## Share of Ge replaced by C required for a target density of Si5Ge3 (Amm2)

Target: a density of 3.3 g/cm³ for Si5Ge3 (Amm2), within 0.1 g/cm³, set by share of Ge replaced by C. Runs use PBEsol in VASP 6.6.1. Runs can be performed at 0, 33.3, 66.7 and 100 % and at no other setting.

A first run at 100 % yields 3.0 g/cm³. The first run used an extreme setting and gave a value that is too low, which leaves settings on one side only. The next is 66.7 %, giving 3.3 g/cm³. This meets the target within the tolerance, and no further runs are needed.